This section finds the biaxial strain in the (0001) plane giving Si5Sn (P3m1) a mean nearest-neighbour distance of 2.3761 Å, within 0.0010 Å, using r2SCAN calculations in VASP. The data set contains runs at -2.4, -1.2, 0, +1.2 and +2.4 % and at no other settings.

A first calculation at 0 % gives 2.3863 Å. −1.2 % is chosen next. The value so far is too high, and stretching a crystal usually moves its atoms apart. The run with −1.2 % gives 2.3791 Å.

The value moved toward the target but did not reach it, so −2.4 % is tried next. It gives 2.3720 Å. The target 2.3761 Å is bracketed but not met. The results for −2.4 % and −1.2 %, two neighbouring settings, both miss the tolerance. −1.2 % is the closer of the two, with 2.3791 Å. A linear fit through both results meets 2.3761 Å at about −1.7 %.